The question addressed here is at which pressure the electronic permittivity of Cs2IF (R-3m) reaches 3.171, within 0.020. It is answered by PBE calculations in VASP. The set of settings at which runs are possible is limited to 0, 1.5, 3, 4.5 and 6 GPa.

The first run, at 0 GPa, gives 2.690.

The search began at an extreme of the available settings. The value obtained there was too low, which leaves only settings on one side. Of these, 3 GPa is taken next and gives 3.006.

A straight line through the last two runs reaches the target at about 4.6 GPa. The nearest available setting, 4.5 GPa, gives 3.126.

The change was in the right direction but insufficient, so the next run is made further on, at 6 GPa. It yields 3.234.

The search ends without a suitable setting. Although 3.171 lies between the results for the adjacent settings 4.5 GPa and 6 GPa, both fall outside the tolerance. The nearer result is that for 4.5 GPa, 3.126, and a straight line between the two reaches the target at about 5.1 GPa.